# Identification of a crystal with a specified ionisation energy among films that contain tellurium

The aim is to identify which of 11 films that contain tellurium has an ionisation energy of 5.9 eV within 0.1 eV. Candidates are calculated one after another with HSE06 in the unnamed plane-wave code. Prior to these calculations, all structures were relaxed with PBEsol.

For each candidate, the band gap obtained in earlier calculations is shown below.

| candidate | crystal structure | film | band gap (eV) |
|---|---|---|---|
| Rh4SbAs3Te4(001) | – | 12 Å, Sb at the surface | 0.63 |
| Hg2TeSe(11-20) | P3m1 | 8.9 Å | 1.43 |
| ZnHgTeSe(11-20) | R3m | 4.3 Å | 2.41 |
| ZrInAgTe3(010) | P2_1/m | 4.1 Å | 1.62 |
| ScGe2SbTe5(010) | Cm | 11.9 Å | 1.17 |
| MgTe3(100) | P-42_1m | 3.9 Å | 1.62 |
| GeTe2O6(010) | P2_1/c | 13.8 Å | 3.88 |
| Rh4As3PTe4(001) | – | 12 Å, P at the surface | 0.51 |
| Sn2Pb3Te4Se(100) | I4mm | 8.9 Å | 0.82 |
| CdHgTeS(11-20) | R3m | 6.5 Å | 1.79 |
| Rh4BiAs3Te4(001) | – | 12 Å, Bi at the surface | 0.46 |

For films that contain tellurium, it is known from earlier results that a larger band gap is mostly accompanied by a higher ionisation energy. This trend is used to select the next candidate.

As the first candidate, MgTe3(100) is calculated, and its ionisation energy comes out as 5.4 eV.

This result is below the target, so a crystal with a larger band gap is taken next: ZnHgTeSe(11-20), whose band gap is 2.41 eV. It gives 5.8 eV.

This crystal is therefore accepted as the one looked for, and the search is concluded.